### Required biaxial strain in the (0001) plane for a target minimum direct gap in ScGaN2 (P3m1)

The minimum direct gap of ScGaN2 (P3m1) depends on the biaxial strain in the (0001) plane. Target: 2.590 eV, tolerance 0.040 eV. Each run is a PBEsol calculation in VASP 6.6.1. The run grid is fixed at -3, -1.5, 0, +1.5 and +3 %. Points between these settings cannot be run.

At 0 %, the first calculation gives 2.273 eV.

The result falls short. A second setting is needed to see the slope. At -3 % we get 2.563 eV. The result is close enough to 2.590 eV. The search ends here, after two runs.